Aim: find which of 10 crystals that contain phosphorus reaches an effective hole mass of 0.242 mₑ, give or take 0.009 mₑ. Method HSE06, program unnamed, one crystal at a time.

Table of band gap for the candidates, taken from earlier calculations:

```
candidate          band gap (eV)
AlInAsP (P3m1)             1.604
Zn2Sn2Sb3P (C2)            0.584
Al6SbAsP4 (C222)           1.804
GaIn2AsP2 (Cm)             1.198
AlIn2AsP2 (Cm)             1.706
Ga6SbAsP4 (C222)           1.523
Ba3ZnP2O (P4/mmm)          1.205
GaAlP2 (P3m1)              2.305
ZnSnSbP (Cc)               0.883
Zn2Sn2SbP3 (C2)            1.057
```

My choice follows earlier results for crystals that contain phosphorus, in which a larger band gap mostly came with a larger effective hole mass. I start with Al6SbAsP4: 0.308 mₑ. Since the value is too high, I pick AlInAsP, whose band gap is smaller at 1.604 eV. Result: 0.237 mₑ. This is the crystal sought. Search finished after two runs.